The strain along [0001] under uniaxial stress that gives MnFeTe2 (P-3m1) a chosen transverse strain

The task is to find a strain along [0001] under uniaxial stress for MnFeTe2 (P-3m1). At that strain along [0001] under uniaxial stress, the transverse strain should be −0.182 %, within 0.030 %. Calculations with PBE in GPAW 26.7.0 answer this. The settings at which a calculation may be performed are restricted to -1, -0.5, +0.5 and +1 %.

A first calculation at +1 % gives −0.310 %. So far the result was too low. It is known that a crystal that is stretched in one direction usually shrinks across it. That pointed to −0.5 % as the next setting. The run gave 0.091 %.

A linear estimate from the last two runs points to about +0.52 %. The run at +0.5 % is the nearest possible. Its value is −0.175 %. The value is close enough to the target. No further runs are needed.